### Locating a target value of minimum direct gap among crystals that contain sulfur

Which of 8 crystals that contain sulfur has a minimum direct gap of 1.508 eV within 0.030 eV? To answer this, candidates were calculated one after another using LDA as implemented in FLEUR. Prior to these calculations, the geometries were optimised with r2SCAN+rVV10.

The table below lists the candidates together with their mean atomic mass, which is known in advance.

| candidate | structure | mean atomic mass (u) |
|---|---|---|
| Pb2SeS | Amm2 | 131 |
| WMo3S8 | Pmm2 | 61 |
| HgPbS2 | P3m1 | 118 |
| BS | R-3m | 21 |
| Sn2SeS | Pmc2_1 | 87 |
| Pb4As2Te2S5 | R-3m | 107 |
| HfPtS4 | P-3m1 | 84 |
| MgSnS2 | P4/nmm | 52 |

Among crystals that contain sulfur, a higher mean atomic mass has in earlier results mostly gone with a smaller minimum direct gap. The selection of candidates was guided accordingly. The first candidate is BS, for which the minimum direct gap comes out at 3.030 eV. As the result exceeds the target, we turned to HfPtS4, whose mean atomic mass is higher (84 u). The calculated value is 1.203 eV. Joining the last two points by a straight line suggests a mean atomic mass of roughly 73 u. We therefore calculated WMo3S8 (61 u), the closest of those left, obtaining 1.496 eV. This is the crystal sought, identified after three runs.